The task is to find the pressure at which SrS (rock salt) has a density of 4.202 g/cm³, to within 0.020 g/cm³. The calculations use PBEsol in Quantum ESPRESSO 7.5. Only the following settings are available for runs: 0, 2, 4, 6 and 8 GPa.

At 0 GPa, the starting point, the result is 3.739 g/cm³. Because pressure raises the density, a result that is too low points toward 2 GPa. Running at 2 GPa, we obtain 3.872 g/cm³. We moved in the right direction, but not far enough. The next run, at 4 GPa, gives 3.991 g/cm³. If the value changes linearly, the target lies at about 7.5 GPa. So we take 8 GPa, the nearest setting, and find 4.202 g/cm³. This result is close enough to the target of 4.202 g/cm³, and we stop here after four runs.

For reference, all runs are collected in the following table in the order they were made.

| pressure (GPa) | density (g/cm³) |
|---|---|
| 0 | 3.739 |
| 2 | 3.872 |
| 4 | 3.991 |
| 8 | 4.202 |